Which of the crystals that contain germanium has the wanted elastic constant C33

Which of 9 crystals that contain germanium has an elastic constant C33 of 348.4 GPa, within 9.0 GPa? The elastic constant C33 is calculated with PET-OMat-S in UPET 0.3.1, one candidate at a time. Earlier calculations give the mean nearest-neighbour distance of each candidate:

```
candidate           mean nearest-neighbour distance (Å)
Zn3Ge3B2C2 (P-6m2)                                 2.11
Si11GeC2 (R3m)                                     2.17
Co3PtSi3Ge (R3)                                    2.37
VInGeC (R3m)                                       2.09
Ge6SnPb (P3m1)                                     2.58
NbNiGe (P6_3mc)                                    2.49
TaGeC2 (P3m1)                                      2.04
Li2CdSiGe2 (R3m)                                   2.56
Ti3V3Si2Ge (P-62m)                                 2.54
```

The choice is guided by earlier results for crystals that contain germanium: where the mean nearest-neighbour distance is larger, the elastic constant C33 is mostly lower.

For VInGeC, the first candidate, the elastic constant C33 comes out as 116.8 GPa. Since the value is too low, TaGeC2 is tried next for its smaller mean nearest-neighbour distance of 2.04 Å. It gives 345.0 GPa. That matches 348.4 GPa within the tolerance. The search stops after two runs.